**Searching crystals of space group I-4m2 that contain nitrogen for a chosen bulk modulus**

Which of 11 crystals of space group I-4m2 that contain nitrogen has a bulk modulus of 53.06 GPa, within 7.00 GPa? To answer this, we calculate the bulk modulus with PET-OMat-S in UPET 0.3.1, one candidate at a time.

Earlier calculations already give the mean nearest-neighbour distance of each candidate, as listed in the table below.

```
candidate,mean nearest-neighbour distance (Å)
Al3Ga2As4N,2.33
AlIn2N3,2.06
In5As4N,2.55
TiNbCN,2.16
Ga2InSbN2,2.18
AlGa2PN2,2.04
Ti2V2CN,2.00
Al2InB5N8,1.66
Al5In2N7,1.95
Al2GaN3,1.92
Hf4CN2,2.24
```

The choice is guided by earlier results for crystals of space group I-4m2 that contain nitrogen. In these, a larger mean nearest-neighbour distance mostly comes with a lower bulk modulus. For the first candidate, AlGa2PN2, the bulk modulus is 127.81 GPa. This is above the target. A larger mean nearest-neighbour distance should help. Al3Ga2As4N has a mean nearest-neighbour distance of 2.33 Å, and its result is 76.46 GPa. Joining the last two results with a straight line points to a mean nearest-neighbour distance near 2.46 Å. The closest remaining candidate is In5As4N, at 2.55 Å, which yields 55.74 GPa. That is close enough to 53.06 GPa, and the search ends with this crystal.